I am looking for the biaxial strain in the (001) plane at which the density of MgZn3O4 (Pmm2) comes to 4.85 g/cm³ (within 0.01 g/cm³), using PET-OMat-S in UPET. I have set up calculations at -3, -2, -1 and 0 % only. Settings between these values are not possible.

I started at 0 %, which gives 4.78 g/cm³. The value so far was too low. Since stretching a crystal usually lowers its density, I moved to -2 %, on the side this points to, and obtained 4.84 g/cm³. This is within the tolerance, so I stopped the search after two runs.